Screening crystals that contain titanium for a target density

Goal: one of 8 crystals that contain titanium with a density of 5.424 g/cm³, within 0.070 g/cm³. Candidates are calculated singly with rVV10 in the unnamed plane-wave code.

The table below lists the mean atomic mass of each candidate, which is already known.

<table>
<tr><th>candidate</th><th>structure</th><th>mean atomic mass (u)</th></tr>
<tr><td>TiN</td><td>rock salt</td><td>30.94</td></tr>
<tr><td>Ti2TaSe6</td><td>C2/m</td><td>83.39</td></tr>
<tr><td>Zr4Ti4CdAg3</td><td>I4mm</td><td>82.70</td></tr>
<tr><td>HfTiTe6</td><td>Pm</td><td>123.99</td></tr>
<tr><td>TiSi2SnC2</td><td>P3m1</td><td>41.13</td></tr>
<tr><td>Zr4Ti4CuAg3</td><td>I4mm</td><td>78.63</td></tr>
<tr><td>HfTiTe2Se2</td><td>P3m1</td><td>106.58</td></tr>
<tr><td>HfTiIr2Si4</td><td>Pm</td><td>90.39</td></tr>
</table>

I choose the next candidate using a trend seen earlier for crystals that contain titanium: where the mean atomic mass is higher, the density is mostly higher as well.

First I calculate Zr4Ti4CdAg3 and get 6.938 g/cm³. That is too high, so I take a crystal with a lower mean atomic mass next: TiSi2SnC2, whose mean atomic mass is 41.13 u. It gives 4.650 g/cm³. That is too low, so I take a crystal with a higher mean atomic mass next: Zr4Ti4CuAg3, whose mean atomic mass is 78.63 u. It gives 6.840 g/cm³. No untried candidate has a mean atomic mass in the window from 41.13 u to 78.63 u, which is where the results and the search rule point. I therefore end the search after three runs. The nearest value came from TiSi2SnC2: 4.650 g/cm³.